# Screening films that contain indium for a given surface energy

This section searches 9 films that contain indium for a surface energy of 0.618 J/m² within 0.070 J/m², calculating one candidate after another with PET-MAD-S 1.6 in UPET. For each candidate, the mean nearest-neighbour distance is available from earlier calculations. The values are these:

| candidate | crystal structure | film | mean nearest-neighbour distance (Å) |
|---|---|---|---|
| YScInN3(110) | I4mm | 4.7 Å | 2.23 |
| Sc5InN6(010) | Cmmm | 13.7 Å | 2.21 |
| Ga2InSb3(100) | I-4m2 | 8.9 Å | 2.68 |
| In3AsP2(100) | I4/mmm | 7.8 Å | 2.63 |
| In3Sb2P(11-20) | P3m1 | 6.8 Å | 2.68 |
| InAg(11-20) | WC type | 9.5 Å | 2.83 |
| ScAl2In3N6(010) | C2/m | 9.4 Å | 2.03 |
| Sc2GaInN4(010) | P2_1/m | 7.9 Å | 2.05 |
| Ga2In2As3P(010) | Cm | 8.2 Å | 2.45 |

The choice is guided by earlier results for films that contain indium, in which a larger mean nearest-neighbour distance was mostly accompanied by a lower surface energy.

Calculation begins with InAg(11-20), which gives 0.522 J/m². The value is below the target, which calls for a smaller mean nearest-neighbour distance. Ga2InSb3(100), at 2.68 Å, gives 0.508 J/m². The result for Ga2InSb3(100) runs counter to the expected trend and moves away from the target, which shows that more than the mean nearest-neighbour distance is involved. Further candidates are calculated. Since the value lies below the target, In3AsP2(100) is chosen for its smaller mean nearest-neighbour distance of 2.63 Å. It yields 0.632 J/m². The tolerance is met, and this crystal is the one looked for. The search took three runs.